We searched among 13 crystals that contain zinc for one with a band gap of 1.234 eV, within 0.080 eV, calculating the band gap with PBEsol+D3(BJ) in VASP for one candidate at a time. Prior to these calculations, the crystal structures were relaxed with PBE.

The mean atomic mass of each candidate is already known and is listed in the following table.

| candidate | mean atomic mass (u) |
|---|---|
| Mg6ZnO7 (R-3m) | 23 |
| ZnS (wurtzite) | 49 |
| ZnCdO2 (P3m1) | 52 |
| Mg6ZnSe7 (R-3m) | 55 |
| Zn3Cd2O5 (R3m) | 50 |
| MgZnSe2 (P3m1) | 62 |
| Zn2Al3GaO8 (Cm) | 29 |
| Zn2AuGe2 (Ccc2) | 95 |
| Zn2Al3InO8 (Cm) | 32 |
| Zn2AuSn2 (Ccc2) | 113 |
| ZnCdTe2 (R3m) | 108 |
| Zn3Cu2O5 (R3m) | 40 |
| Zn7Te2Se2S3 (Imm2) | 69 |

Earlier results for crystals that contain zinc link a higher mean atomic mass to a smaller band gap in most cases, and this tendency served as a guide in choosing among them. The search started with Zn2Al3GaO8, whose band gap comes out as 2.124 eV. The value exceeds the target, and we therefore selected ZnCdO2, whose mean atomic mass of 52 u is higher. Its calculation gives 0.000 eV. A straight line through the last two results puts the target at a mean atomic mass of about 39 u. Of those left, Zn3Cu2O5 comes nearest (40 u), and it gives 0.000 eV. The value falls short of the target, and we therefore selected Zn2Al3InO8, whose mean atomic mass of 32 u is lower. Its calculation gives 2.016 eV. The search does not yield a crystal with the desired properties. On the basis of the results already in hand and the rule that directed the choice of candidates, such a crystal would have a mean atomic mass from 32 u to 40 u, but none of the untried candidates lies in this range. The nearest approach to it came from Zn2Al3InO8, with 2.016 eV.